At what biaxial strain in the (001) plane does the in-plane stress of Fe5Co4Pd (P4/mmm) reach -0.993 GPa, within 0.090 GPa? To be settled by CHGNet 0.3.0 calculations in the chgnet package. Only -2, -1, +1 and +2 % can be run, and nothing else is available.

The first calculation, at -1 %, comes out at -0.394 GPa.

The result is too high, and more stretching needs more tensile stress. Moved to -2 % accordingly, which gives -0.978 GPa. That meets the target of -0.993 GPa within tolerance. No further runs needed.